This brief seeks the biaxial strain in the (001) plane that brings the volume per atom of Ti2O3 (Pnma) to 9.03 Å³ within 0.02 Å³, using GFN1-xTB in tblite 0.8.0. Runs can be performed only at 0, +1, +2 and +3 %.

First run: 9.13 Å³ at +3 %. Because stretching a crystal usually gives it more volume, a value that is too high points towards +2 %. That setting yields 9.03 Å³. The result is close enough to the target, and no further runs are needed.